### Identifying a crystal with a specified band gap among crystals that contain sodium

A search was undertaken among 12 crystals that contain sodium for a band gap of 6.7 eV, within 0.3 eV. Candidates are treated individually, with G0W0@PBE in ABINIT. The geometries were not relaxed in the present calculations. They had been relaxed earlier with PBE.

The known values of mean atomic mass for the candidates are collected in the table below.

| candidate | mean atomic mass (u) |
|---|---|
| NaCl (CsCl type) | 29.2 |
| KNaSe (half-Heusler) | 47.0 |
| K2Na2PBr (P4mm) | 39.2 |
| NaZnHCl2 (Pmmm) | 32.1 |
| K2NaCl3 (P-3m1) | 34.6 |
| KNaCl2 (P-3m1) | 33.2 |
| NaMgAs (P4/nmm) | 40.7 |
| NaLiCl2 (P4/mmm) | 25.2 |
| KNaHI (P4mm) | 47.5 |
| Na2BrCl (P4/mmm) | 40.3 |
| KNaTe2H2 (Pm) | 53.2 |
| NaNO3 (R3m) | 17.0 |

For crystals that contain sodium, a higher mean atomic mass has mostly been accompanied by a smaller band gap in earlier results. This relation is used to direct the search.

The search started from KNaTe2H2, for which the calculated band gap is 3.8 eV. The last result is too low, so a crystal with a lower mean atomic mass was taken next: NaMgAs, with a mean atomic mass of 40.7 u. It gave 1.6 eV. The result for NaMgAs did not follow the rule of thumb and moved away from the target. The mean atomic mass is therefore not the sole determinant, and the search continues. As the value is too low, the search moved to a lower mean atomic mass, taking NaNO3 (17.0 u). The outcome was 6.8 eV. This crystal meets the requirement, and the search is accordingly closed.